At which strain along [010] under uniaxial stress does the density of MgHfSi2O7 (C2) reach 4.750 g/cm³, within 0.006 g/cm³? Answered by PBE calculations in VASP 6.6.1. The settings are limited to -3, -1.5, 0, +1.5 and +3 %.

At 0 % the result is 4.780 g/cm³.

The value is too high. Since stretching a crystal usually lowers its density, the next setting is +3 %, which gives 4.729 g/cm³.

By a linear estimate the target lies at about +1.8 %. Next run at +1.5 %, the nearest setting: 4.753 g/cm³.

This lies within tolerance. No further runs are needed.